We run VASP with PBEsol on Al4Ni4CuIr (Cm) and change the biaxial strain in the (100) plane until the density of states near the Fermi level lands on 0.491 states/eV per atom, within 0.009 states/eV per atom. Here the calculations cover -3, -1.5, 0, +1.5 and +3 % and no other settings.

The first run, at 0 %, gives 0.423 states/eV per atom. We're below the target, but with a single run we can't tell which direction helps. So we run at +3 % and get 0.524 states/eV per atom.

Fitting a straight line to the last two results, we land at roughly +2.0 %. The closest setting is +1.5 %, and there we get 0.489 states/eV per atom. We are within the tolerance now, so we can stop. In total it takes three runs.